Tuning the mean nearest-neighbour distance of CrMoN2 (P3m1) by biaxial strain in the (0001) plane

This page records a search for the biaxial strain in the (0001) plane that brings the mean nearest-neighbour distance of CrMoN2 (P3m1) to 2.0616 Å (tolerance 0.0006 Å), using PBEsol as implemented in VASP. The available settings are limited to -1.5, -1, -0.5 and 0 %.

The value obtained at −1 %, the starting point, is 2.0580 Å. The result up to this point is too low. Given that stretching a crystal usually moves its atoms apart, the setting 0 % is taken next, and it gives 2.0658 Å.

A linear estimate from the last two results places the target near −0.54 %, so the next run is made at −0.5 %, yielding 2.0618 Å. The tolerance is satisfied with this run, which concludes the search after three runs.